### A search of crystals of space group Amm2 for a specified density

Among 8 crystals of space group Amm2, one is sought whose density equals 4.80 g/cm³ within 0.20 g/cm³. The candidates are calculated one after the other with r2SCAN in VASP. The table below lists the mean atomic mass of each candidate, which is already known.

```
candidate,mean atomic mass (u)
Ni5IrWMo,95.7
Ti4Ta2WMoSi8,66.1
TaNb5N6,60.8
ZrTiTa2Si2,92.9
TaCr2WP4,74.1
ZrNbAg2,100.0
Mg6PdSb,46.8
K2TaBiO6,56.4
```

Since earlier results for crystals of space group Amm2 show that a higher mean atomic mass mostly accompanies a higher density, this relation serves as a guide in choosing among the candidates. For Ni5IrWMo, the first candidate, the calculation gives 13.02 g/cm³. As the value exceeds the target, the next candidate should have a lower mean atomic mass. This is Mg6PdSb, at 46.8 u, which gives 3.71 g/cm³. The last two results suggest, by a linear estimate, a mean atomic mass of about 52.5 u. K2TaBiO6 is closest among those left, at 56.4 u. It yields 6.82 g/cm³. Since the required mean atomic mass should lie between 46.8 u and 56.4 u, as the results and the guiding rule indicate, and since no untried candidate has a mean atomic mass in that interval, the search closes without a result. The closest value found was Mg6PdSb's, 3.71 g/cm³.